**Finding a crystal with a wanted density of states near the Fermi level among crystals of space group R3m**

Which of these 12 crystals of space group R3m reaches a density of states near the Fermi level of 0.47 states/eV per atom, to within 0.02 states/eV per atom? To find out, we run r2SCAN calculations in the unnamed code, one crystal after another. The table below lists the volume per atom of each candidate, taken from earlier calculations.

| candidate | volume per atom (Å³) |
|---|---|
| HfTa2Nb2Ge5 | 18.3 |
| ZrNbSiN | 14.8 |
| NbVSiC | 12.9 |
| InAgSn | 23.4 |
| SiSn2C | 21.4 |
| Ga2In2Sb3As | 30.5 |
| Ge5Pb3 | 28.4 |
| Ga2In2Sb3N | 27.6 |
| TiWBC | 10.6 |
| Ga2In2Sb3P | 29.8 |
| CoNiPtSi3 | 13.5 |
| Hg2TeS | 30.7 |

Earlier results for crystals of space group R3m show that those with a larger volume per atom mostly have a lower density of states near the Fermi level. This guides which candidate to try next.

To begin, we calculate SiSn2C and obtain 0.16 states/eV per atom.

Too low, so we pick a candidate with a smaller volume per atom. NbVSiC has 12.9 Å³ and gives 0.90 states/eV per atom.

From the last two results, a linear estimate gives a volume per atom of about 17.8 Å³. HfTa2Nb2Ge5, at 18.3 Å³, is the closest remaining candidate, and the calculation gives 0.44 states/eV per atom.

We need to go up, so we try ZrNbSiN, whose volume per atom of 14.8 Å³ is smaller. The calculation gives 0.24 states/eV per atom.

This did not go as the rule of thumb suggested: ZrNbSiN took us further from the target, so there is more to it than the volume per atom. We need to go up, so we try CoNiPtSi3, whose volume per atom of 13.5 Å³ is smaller. The calculation gives 0.48 states/eV per atom.

That matches 0.47 states/eV per atom within the tolerance, so this crystal is the one, found after five runs.